Which of 9 crystals that contain cadmium has a maximum zone-centre phonon frequency without LO shift of 278.6 cm⁻¹, within 20.0 cm⁻¹? Candidates are calculated one at a time with SevenNet-0+D3(BJ) using SevenNet 0.13.0.

Each candidate has a known volume per atom from previous calculations. The table shows these values.

| candidate | structure | volume per atom (Å³) |
|---|---|---|
| ZnCd2O3 | Imm2 | 15.02 |
| HgCdTe2 | P-4m2 | 35.04 |
| CdHg2Te3 | P3m1 | 35.09 |
| MnCdS2 | R3m | 23.08 |
| Cd4SiSnO8 | F-43m | 13.06 |
| CaZnCdTe3 | P3m1 | 34.99 |
| Zn2Cd2SeS3 | R3m | 22.97 |
| Cd5PbSe3S3 | Cm | 28.13 |
| RbCdHCO3 | P-6m2 | 14.94 |

For crystals that contain cadmium, earlier data link volume per atom and maximum zone-centre phonon frequency without LO shift in opposite directions. A larger volume per atom mostly comes with a lower maximum zone-centre phonon frequency without LO shift. The search follows this link.

Candidate one is Cd4SiSnO8. Its calculated maximum zone-centre phonon frequency without LO shift is 748.6 cm⁻¹. The result is above the target. The next candidate should have a larger volume per atom. That is Zn2Cd2SeS3, at 22.97 Å³, which gives 304.8 cm⁻¹. A straight line through the last two results puts the target at a volume per atom of about 23.56 Å³. Of the crystals left, MnCdS2 comes nearest, with 23.08 Å³. It gives 289.4 cm⁻¹. This crystal meets the target. No further candidates were checked.